Biaxial strain in the (100) plane and the band gap of K2BaSnO4 (C2/m)

For K2BaSnO4 (C2/m), which biaxial strain in the (100) plane gives a band gap of 1.576 eV, within 0.010 eV? Each run is a PBE calculation in CP2K. The crystal structures were relaxed beforehand with a different method, PBEsol. Runs can be made only at 0, +1.2, +2.4 and +3.6 %. Settings in between cannot be run.

At +3.6 %, the first run gives 1.483 eV.

The first run used a setting at one end of the range. Its result was too low. Only settings on one side remain. The next run uses +2.4 % and gives 1.575 eV. This lies within the tolerance. The search ends.